For SrTiO3 (cubic perovskite), the biaxial strain in the (001) plane is sought that gives a volume per atom of 12.259 Å³, with a tolerance of 0.010 Å³. All runs use rigid-ion Morse in LAMMPS 22 Jul 2025. Only the settings 0, +0.5, +1 and +1.5 % are available for the calculations.

An initial run at 0 % returns 12.072 Å³. The current result is too low. It is known that stretching a crystal usually gives it more volume, so the search moves to +0.5 %, where the value is 12.133 Å³. On a linear estimate the target lies at about +1.53 %. Of the settings available, +1.5 % is nearest. It gives 12.262 Å³. That lies within the tolerance, and no further runs are needed.